Which of 8 crystals of space group I-4m2 has a band gap of 2.37 eV, within 0.10 eV? The band gap is calculated for one candidate at a time, with PBE in Quantum ESPRESSO.

The table lists the mean nearest-neighbour distance of each candidate, taken from earlier calculations.

| candidate | mean nearest-neighbour distance (Å) |
|---|---|
| Cd5Te3Se2 | 2.774 |
| Si6GeC7 | 1.904 |
| ZnCd2S3 | 2.469 |
| CsFeMoP2 | 2.634 |
| Si3Ge2C | 2.206 |
| Li2NiAuO4 | 2.026 |
| ScNbSi2O8 | 1.711 |
| GeSn2 | 2.733 |

Within crystals of space group I-4m2, those with a larger mean nearest-neighbour distance have mostly shown a smaller band gap in earlier results, and this guides the search.

First in line is CsFeMoP2, with a calculated value of 0.00 eV. Too low. A smaller mean nearest-neighbour distance should help, so ScNbSi2O8 (1.711 Å) comes next and yields 2.87 eV. A linear estimate from the last two results places the target near a mean nearest-neighbour distance of 1.872 Å. The closest remaining candidate is Si6GeC7 (1.904 Å), which yields 1.37 eV. The search ends here without a match. From the results so far and the rule that guided the search, the wanted crystal should have a mean nearest-neighbour distance between 1.711 Å and 1.904 Å, but none of the untried candidates falls in that range. The closest result came from ScNbSi2O8, at 2.87 eV.